Among 11 crystals that contain platinum, one with a longitudinal speed of sound of 5.197 km/s within 0.050 km/s is sought. PET-OMat-S calculations in UPET, one candidate at a time.

Known volumes per atom of the candidates, taken from earlier calculations, are listed below.

| candidate | structure | volume per atom (Å³) |
|---|---|---|
| CaAg3Pt2 | P6/mmm | 19.933 |
| CoNiPt6Si8 | Cm | 14.496 |
| PtIrGe | half-Heusler | 16.444 |
| NiPtSiGe | Pmn2_1 | 14.608 |
| CoNiPdPt | Pmmm | 13.299 |
| Cu2AgPt | Pmm2 | 14.505 |
| CoPtGe | half-Heusler | 15.204 |
| CuAgPt | P3m1 | 15.038 |
| Pt2NCl | P-4m2 | 15.769 |
| PtRh7 | Fmm2 | 14.313 |
| LiIn2Pt | Heusler | 18.049 |

Earlier results for crystals that contain platinum show that a larger volume per atom mostly goes with a lower longitudinal speed of sound. This guides the choice of candidates.

First candidate: NiPtSiGe, 4.620 km/s.

Below the target, so a smaller volume per atom is tried next. PtRh7, at 14.313 Å³, gives 5.195 km/s.

Match found after two runs: this crystal meets 5.197 km/s within tolerance.